The question was at which biaxial strain in the (10-10) plane the volume per atom of GaInP2 (P3m1) would come to 23.64 Å³, with a tolerance of 0.03 Å³. Calculations with MACE-MPA-0 in MACE were used to answer it. Runs were limited to -2.25, -1.5, -0.75 and 0 %, and the answer was sought among these settings only.

At -2.25 %, the first calculation gave 23.21 Å³. Because stretching a crystal usually gives it more volume, a value that was too low pointed towards -0.75 %. The run at -0.75 % gave 23.63 Å³. This was close enough to the target, and we stopped the search at that point.